At which pressure does the band gap of CaSnO3 (R3m) come to 2.4 eV, within 0.1 eV? Calculations with LDA in Quantum ESPRESSO are used to answer this. Only the settings 0, 4, 8 and 16 GPa were available for the runs.

Starting at 16 GPa, the calculation gives 2.9 eV. A value above the target came from the very first run, which used an extreme setting. Only the settings on the opposite side are left, and 4 GPa is tried next, giving 2.1 eV. From a linear estimate through the last two runs, the target lies near 8.5 GPa, so the next run is at 8 GPa, the closest setting available. It gives 2.4 eV. With this value inside the tolerance, the search stops after three runs.

Below, the runs are collected in the order in which they were performed.

```
pressure (GPa),band gap (eV)
16,2.9
4,2.1
8,2.4
```